### MgTe (wurtzite): finding the strain along [11-20] under uniaxial stress that gives the wanted volume per atom

Goal: a volume per atom of 33.430 Å³ for MgTe (wurtzite), within 0.020 Å³, by adjusting the strain along [11-20] under uniaxial stress. Calculations: HSE06, VASP 6.6.1. Runs are possible at -3, -2, -1 and 0 % and at no other settings.

First run: 0 %, result 33.685 Å³. The result so far is too high. Since stretching a crystal usually gives it more volume, I moved to -1 %, which gives 33.569 Å³. From a linear estimate over the last two runs, the target should be near -2.2 %. The nearest setting I can use is -2 %: 33.436 Å³. The target of 33.430 Å³ is met within the tolerance, and the search stops.

Here are all the runs described above, in the order I made them.

| strain (%) | volume per atom (Å³) |
|---|---|
| 0 | 33.685 |
| -1 | 33.569 |
| -2 | 33.436 |